The task is to find the biaxial strain in the (0001) plane that brings the in-plane stress of AlCuTe2 (P3m1) to -0.5 GPa, within 0.1 GPa. Each run is a calculation with PET-MAD-S 1.6+D3(BJ) in UPET. The allowed settings are -1, -0.5, +0.5 and +1 %, and no others.

The first run is at +1 %. It gives 1.1 GPa.

The value so far is too high. We know that more stretching needs more tensile stress. This tells us which side to search. The next setting is -0.5 %, and it gives -0.5 GPa.

This lies within the tolerance, so we are done.